Question: at which pressure does the volume per atom of MgB2Br8 (P-3m1) reach 24.86 Å³, within 0.50 Å³? Calculations with PBE+D3(BJ) in GPAW answer it. Runs can be made only at 0, 2, 4 and 8 GPa. Settings in between cannot be run.

At 4 GPa, the first run gives 22.90 Å³. Because pressure lowers the volume per atom and the current value is too low, the next setting to try is 2 GPa. This yields 24.73 Å³. The target was 24.86 Å³. This result is within the tolerance, so the search ends.